## Crystals of space group I-42m screened for a target density

Which of 12 crystals of space group I-42m has a density of 7.960 g/cm³, within 0.090 g/cm³? The density is calculated with LDA in GPAW, one candidate at a time.

Known mean atomic masses of the candidates:

```
candidate   mean atomic mass (u)
Mg2GaAgS4                   44.3
ZnCu2SiS4                   43.6
AlIn3As4                    83.9
Au2HgSiTe4                 141.6
ScGaCu2S4                   46.3
Cu2SiO4                     31.3
Zn2SiO4                     31.8
ZnCu2SiSe4                  67.1
Al4AsP3                     34.5
AlIn3Sb4                   107.3
In4BiP3                     95.1
Mg2AlCuTe4                  81.2
```

Earlier results for crystals of space group I-42m show that those with a higher mean atomic mass mostly have a higher density. This trend, which holds for crystals of space group I-42m, was used to guide the choice.

For ScGaCu2S4, taken first, the density is found to be 4.084 g/cm³. Since the result is too low, Au2HgSiTe4 follows, its mean atomic mass being higher at 141.6 u. It gives 8.019 g/cm³. This result meets the target of 7.960 g/cm³, so the crystal sought has been found, after two runs.